Among 12 crystals of space group C2, I search for a band gap of 4.49 eV within 0.20 eV, using WC in SIESTA for one candidate after another. The crystal structures had been relaxed with r2SCAN before these calculations. The mean atomic mass of each candidate is already known and is listed below.

```
candidate,mean atomic mass (u)
La3Y3Nb2O14,50
YSc2AlSi4O14,25
LuYTa2O8,63
YScSi2O7,27
GeSnO4,43
ScAlSi2O7,22
Zn2Cu2SiSn3P8,56
CuAsN2,42
Sc3Ga2InN6,39
CuAg5As2S8,63
TiTaSi2Ge2,72
Zn4SiSn3P8,56
```

My choice was guided by earlier results for crystals of space group C2. In these, a higher mean atomic mass mostly comes with a smaller band gap.

My first calculation is for CuAg5As2S8 and gives 0.37 eV. Too low, so next comes YScSi2O7 with a lower mean atomic mass of 27 u, giving 4.62 eV. This is the crystal I was looking for.